The task is to find which of 9 films that contain thallium has an electron affinity of 2.798 eV, within 0.080 eV. For this, the electron affinity of one candidate after another is calculated with PBE, using GPAW. For each candidate, the mean nearest-neighbour distance has been calculated before. The values are as follows.

| candidate | crystal structure | film | mean nearest-neighbour distance (Å) |
|---|---|---|---|
| GaTlTeSe(100) | P4/mbm | 8.5 Å | 2.7173 |
| TlI(001) | – | 8 Å, Tl at the surface | 3.2190 |
| TlAgTe(010) | Pnma | 4.9 Å | 2.8990 |
| TaTlS3(010) | Pnma | 5.3 Å | 2.3923 |
| TlAs(110) | zinc blende | 9.0 Å | 2.7188 |
| Tl2AsP(110) | – | 9 Å, P at the surface | 2.6599 |
| CsTl2Cl3(001) | – | 11 Å, Tl at the surface | 3.2642 |
| CsTlBrCl(110) | P4mm | 6.9 Å | 3.0965 |
| TlBiSeS(100) | C2/m | 7.5 Å | 2.9321 |

In earlier results for films that contain thallium, crystals with a larger mean nearest-neighbour distance mostly showed a smaller electron affinity. Candidates are therefore picked with this trend in mind.

1. To begin with, the electron affinity of GaTlTeSe(100) is calculated. It is 4.684 eV.
2. The value is too high. The next candidate is therefore TlI(001), whose mean nearest-neighbour distance of 3.2190 Å is larger, and 2.768 eV is found for it.

With this crystal the target is reached, so no further candidates need to be calculated.